# Screening crystals that contain barium for a chosen band gap

Which of 12 crystals that contain barium has a band gap of 1.58 eV, within 0.20 eV? I calculated the band gap with PW91 in SIESTA 5.4.2, one candidate at a time. For the structures I relied on a prior relaxation with PBE. The table below gives the known mean atomic mass of every candidate.

```
candidate               mean atomic mass (u)
BaAlCdSi2 (P3m1)                        66.6
K2BaSi4 (Ima2)                          46.8
BaCaYAsO6 (F-43m)                       43.7
BaSrHfNbO6 (F-43m)                      59.2
Ba2TiSnO6 (P4/mmm)                      53.7
Ba2MgIrO6 (Fm-3m)                       58.7
BaSc2Si2O8 (P-3c1)                      31.6
BaSrZr2O6 (Imm2)                        50.3
KBa4Sb3O (I4/mcm)                      107.7
BaHfTi2O6 (R32)                         50.8
BaHfAl2O6 (Imm2)                        46.6
BaSrCa2Ti4O12 (I4/mmm)                  34.4
```

For crystals that contain barium, earlier results indicate that a higher mean atomic mass mostly goes with a smaller value of band gap, and I chose the candidates with this in mind.

I started with Ba2MgIrO6, which gives 0.00 eV. That is too low, so I turned next to a crystal with a lower mean atomic mass: BaSrCa2Ti4O12, whose mean atomic mass is 34.4 u. It gives 1.80 eV. The result lies above the target, so the next candidate was BaCaYAsO6, with a higher mean atomic mass of 43.7 u. Its result is 3.22 eV. The rule of thumb failed for BaCaYAsO6, whose result moved away from the target. The mean atomic mass is not the only factor, so I went on with the search. Since the result is too high, the next candidate has a higher mean atomic mass. I chose Ba2TiSnO6 (53.7 u), which gives 1.51 eV. This crystal is the one I was looking for.